It is to be found which of 9 crystals of space group I-42m that contain tellurium reaches a density of states near the Fermi level of 0.13 states/eV per atom to within 0.02 states/eV per atom. For this, r2SCAN calculations in the unnamed plane-wave code are run on one candidate at a time.

Known values of the mean atomic mass are available for every candidate, as listed here.

| candidate | mean atomic mass (u) |
|---|---|
| CdAu2GeTe4 | 136.2 |
| ZnAu2SnTe4 | 136.1 |
| Ga2InCuTe4 | 103.5 |
| Ga2TlCuTe4 | 114.7 |
| AlNi2AgTe4 | 95.3 |
| Cu3SbTe4 | 102.8 |
| CdAu2SnTe4 | 141.9 |
| AlCu2AgTe4 | 96.5 |
| Cu2HgPbTe4 | 130.7 |

Among crystals of space group I-42m that contain tellurium, a higher mean atomic mass has mostly been found together with a lower density of states near the Fermi level in earlier results. The choice of the next candidate is guided by this. A first calculation was made for Ga2InCuTe4, giving 0.52 states/eV per atom. The last result lies above the target, which points to a crystal with a higher mean atomic mass. ZnAu2SnTe4, at 136.1 u, produces 0.12 states/eV per atom. This is the crystal that was looked for, and no further candidates are examined. In total, two runs were required.